# Control of the ionisation energy of InSb (zinc blende) through the thickness of a film with (110) faces

I searched for the thickness of a film with (110) faces at which the calculated ionisation energy of InSb (zinc blende) equals 4.51 eV within 0.01 eV. All runs used PBE in Quantum ESPRESSO 7.5. Only a fixed set of settings could be run, namely 4.7, 9.4, 14.1 and 18.8 Å.

A first run at 14.1 Å resulted in 4.53 eV. The value was too high. Since one run alone does not indicate the direction, a second run followed at 18.8 Å, giving 4.51 eV. The result meets the target of 4.51 eV within the tolerance, which ended the search after two runs.